Finding the strain along [11-20] under uniaxial stress that gives ZrHfNi6 (P-6m2) a target volume per atom

To find the strain along [11-20] under uniaxial stress that brings the volume per atom of ZrHfNi6 (P-6m2) to 13.001 Å³ (within 0.007 Å³), I ran a series of PET-OMat-S calculations in UPET. My runs are limited to 0, +1, +2 and +3 %, with nothing in between.

First I tried 0 %. That gives 12.953 Å³.

The current value is too low. I went to +1 % because stretching a crystal usually gives it more volume, and that run returned 13.005 Å³.

This is close enough to 13.001 Å³, so no further runs were needed.